The maximum gap near the Fermi level of 13 point defects in crystals that contain silicon is calculated one by one with r2SCAN+D4 in the unnamed plane-wave code until one comes to 2.812 eV within 0.100 eV.

Earlier calculations give the distance to the site's neighbours of each candidate, listed below.

<table>
<tr><th>candidate</th><th>crystal structure</th><th>defect</th><th>mean distance to neighbours (Å)</th></tr>
<tr><td>Mg2Si2AsP3</td><td>C2</td><td>16.7% S</td><td>2.486</td></tr>
<tr><td>Ca2SiO4</td><td>I4/mmm</td><td>5% Se</td><td>2.304</td></tr>
<tr><td>SiS2</td><td>I-42d</td><td>In-doped, cell of 48 atoms</td><td>2.447</td></tr>
<tr><td>ZnSiN2</td><td>Pna2_1</td><td>Ag-doped, cell of 32 atoms</td><td>2.212</td></tr>
<tr><td>ZnAg2SiS4</td><td>Pc</td><td>Cd-doped, cell of 32 atoms</td><td>2.510</td></tr>
<tr><td>ZnCu2SiSe4</td><td>Pmn2_1</td><td>12.5% Cd</td><td>2.626</td></tr>
<tr><td>Ca3SiO</td><td>Imma</td><td>S-doped, cell of 30 atoms</td><td>2.589</td></tr>
<tr><td>MgSiP2</td><td>I-42d</td><td>Sb-doped, cell of 64 atoms</td><td>2.534</td></tr>
<tr><td>SiSe2</td><td>Ibam</td><td>Sb-doped, cell of 48 atoms</td><td>2.616</td></tr>
<tr><td>CdCuAgSiTe4</td><td>I-4</td><td>Ga-doped, cell of 40 atoms</td><td>2.762</td></tr>
<tr><td>Si2CO6</td><td>C2</td><td>N-doped, cell of 54 atoms</td><td>1.545</td></tr>
<tr><td>Mg2Si</td><td>antifluorite</td><td>Ag-doped, cell of 48 atoms</td><td>2.760</td></tr>
<tr><td>ZnAg2SiTe4</td><td>I-4</td><td>Ga-doped, cell of 40 atoms</td><td>2.617</td></tr>
</table>

The candidates are point defects in crystals that contain silicon. Earlier results for point defects in crystals that contain silicon indicate that a larger distance to the site's neighbours mostly comes with a smaller maximum gap near the Fermi level, and this guides which candidate is tried. A first calculation for Mg2Si2AsP3 with 16.7% S yields 1.203 eV. Too low: the search moves to a smaller distance to the site's neighbours, choosing Ag-doped ZnSiN2 (2.212 Å). The result is 2.750 eV. With this result the crystal meets the target of 2.812 eV, after two runs in all.